## Strain normal to the plane of In2Au (antifluorite) as a function of biaxial strain in the (001) plane

Problem: at which biaxial strain in the (001) plane does the strain normal to the plane of In2Au (antifluorite) reach 1.105 %, within 0.100 %? Calculations with PBEsol in VASP answer this. Admissible settings: -1, -0.5, +0.5 and +1 %. No intermediate values can be computed.

A first calculation at +0.5 % returns −0.504 %. The current result is too low. It is known that a crystal that is stretched in a plane usually gets thinner across it. The search therefore moves to −0.5 %, which yields 0.517 %. Fitting a straight line to the last two runs gives roughly −1.08 %. The closest setting is −1 %, where the value is 1.060 %. The deviation from the target 1.105 % is within the tolerance. The search ends here.